## Screening crystals of space group P4/mbm for a required minimum direct gap

We look among 9 crystals of space group P4/mbm for one with a minimum direct gap of 2.0 eV, to within 0.1 eV. Each candidate is calculated separately with PBEsol in GPAW. Keep in mind that the geometries come from an earlier relaxation with PBE. The mean atomic mass is already known for every candidate and is listed below.

| candidate | mean atomic mass (u) |
|---|---|
| LiNbO3 | 29.57 |
| CsGeI3 | 117.25 |
| Na2HCl | 20.61 |
| K2HCl | 28.66 |
| Rb2HCl | 51.85 |
| Li2HCl | 12.58 |
| CsPbI3 | 144.16 |
| CsSnI3 | 126.46 |
| Tl2HCl | 111.30 |

Earlier results for crystals of space group P4/mbm show that those with a higher mean atomic mass mostly have a smaller minimum direct gap. We use this to guide the choice of the next candidate.

Starting with Li2HCl, we obtain 2.9 eV.

Too high. We move to a crystal with a higher mean atomic mass, namely LiNbO3 (29.57 u), which gives 2.0 eV.

This crystal falls within the tolerance of the target, so the search ends with it.